**Worked example: finding the biaxial strain in the (0001) plane at which LaFe3B4O12 (R32) reaches a chosen volume per atom**

In this exercise we ask at which biaxial strain in the (0001) plane the volume per atom of LaFe3B4O12 (R32) reaches 10.22 Å³, within 0.01 Å³. We answer it with PBEsol calculations in VASP. Keep in mind that results can be obtained for -0.75, 0, +0.75 and +1.5 % only, so those are the settings we can check.

We start at -0.75 %. The result is 10.16 Å³. The value so far is too low. Since stretching a crystal usually gives it more volume, the next setting should be +0.75 %. It gives 10.28 Å³.

Drawing a straight line through the last two points, we expect the target near 0.00 %. We run the closest setting, 0 %, and get 10.22 Å³. This is within the tolerance, so the search ends here.